At which biaxial strain in the (010) plane does the strain normal to the plane of W3MoS8 (Imm2) come to 0.56 %, within 0.05 %? This was determined from PBE+D3(BJ) calculations in VASP 6.6.1. Only the settings -1.6, -0.8, +0.8 and +1.6 % are accessible in the present set of runs.

At +1.6 %, the initial calculation yields −0.52 %. At this stage the result was too low. It is known that a crystal that is stretched in a plane usually gets thinner across it, so +0.8 % was chosen next, giving −0.25 %. The linear estimate from the last two runs is about −1.60 %. Choosing the nearest setting, −1.6 %, gives 0.54 %. Since this result is within the tolerance, no further runs were needed. In total, the search took three runs.